Which of the 8 crystals of space group I4/m has a transverse speed of sound of 2.963 km/s, within 0.090 km/s? We calculate the transverse speed of sound of one candidate after another with PBE in VASP. Earlier calculations provide the mean nearest-neighbour distance for each of the candidates, which we collect in the table below.

```
candidate  mean nearest-neighbour distance (Å)
YAl4N5                                   1.988
Mg4ZnS5                                  2.582
YIn4N5                                   2.307
Sc4InN5                                  2.215
Tl2Te5                                   2.963
Mg4ZnSe5                                 2.717
Mg4ZnO5                                  2.114
YSc4N5                                   2.234
```

Within crystals of space group I4/m, those with a larger mean nearest-neighbour distance have in earlier results mostly shown a lower transverse speed of sound, so the mean nearest-neighbour distance serves as a guide when choosing among the candidates. YIn4N5 is calculated first, and its transverse speed of sound is 3.455 km/s. The value is too high. A larger mean nearest-neighbour distance should help, so we take Mg4ZnS5, whose mean nearest-neighbour distance is 2.582 Å, and obtain 4.043 km/s. Contrary to the rule of thumb, Mg4ZnS5 takes us further from the target. The mean nearest-neighbour distance evidently does not decide everything, and we go on from here. Since the result is above the target, we turn to a crystal with a larger mean nearest-neighbour distance, namely Mg4ZnSe5 (2.717 Å). It gives 2.992 km/s. The search is thus finished after three runs, since this crystal is the one we set out to find.